This section looks for the biaxial strain in its plane that gives InSiTe3 (single layer) a minimum direct gap of 0.895 eV, within 0.003 eV. All runs use PBEsol in GPAW 26.7.0. Calculations are available only at -3, -1.5, 0, +1.5 and +3 %.

The first run is at 0 %. It gives 0.904 eV. The target is lower than this. To learn which way to go, a second run is made at +1.5 %. It yields 0.907 eV. The last two runs define a straight line. It meets the target at about -4.5 %. The next run is at -3 %, the nearest available setting, and gives 0.772 eV. The target lies between the results at -3 % and 0 %. The next run is at -1.5 %, between the two. It gives 0.890 eV. Between -1.5 % and 0 % there is no further setting. Their results enclose the target of 0.895 eV. Neither lies within the tolerance. -1.5 % is closest, with 0.890 eV. The target would be reached at about -1.0 % on a straight line.